## Maximum atomic spin moment across films that contain chromium: locating a wanted value

Which of 9 films that contain chromium has a maximum atomic spin moment of 3.864 μB, within 0.040 μB? We answer this by calculating the maximum atomic spin moment with PBE in VASP, one candidate after the other.

The following table gives the mean nearest-neighbour distance for each candidate, as obtained in earlier calculations.

| candidate | crystal structure | film | mean nearest-neighbour distance (Å) |
|---|---|---|---|
| TaCrO4(100) | Cmmm | 6.5 Å | 1.89 |
| Cr3Sb2As(10-10) | – | 10 Å, As at the surface | 2.66 |
| CrAuS2(11-20) | R-3m | 7.1 Å | 2.31 |
| MnCrTe2(11-20) | P-3m1 | 8.4 Å | 2.74 |
| CrO2(100) | P4_2/mnm | 4.4 Å | 1.80 |
| Cr3Sb2P(10-10) | – | 10 Å, P at the surface | 2.62 |
| CrTeC(100) | Pmn2_1 | 5.1 Å | 1.99 |
| CrMoSiGe(001) | P2_1 | 14.5 Å | 2.44 |
| TiCrO4(010) | Cmmm | 13.0 Å | 1.88 |

To choose the next candidate, the workflow relies on earlier results for films that contain chromium: in these, a larger mean nearest-neighbour distance mostly comes with a larger maximum atomic spin moment.

1. For the first candidate, TiCrO4(010), the calculation gives 2.223 μB.
2. Since the value is too low, we pick MnCrTe2(11-20), whose mean nearest-neighbour distance is larger at 2.74 Å. The calculation gives 3.869 μB.

Its result is within the tolerance, so the search stops here with this crystal as the answer.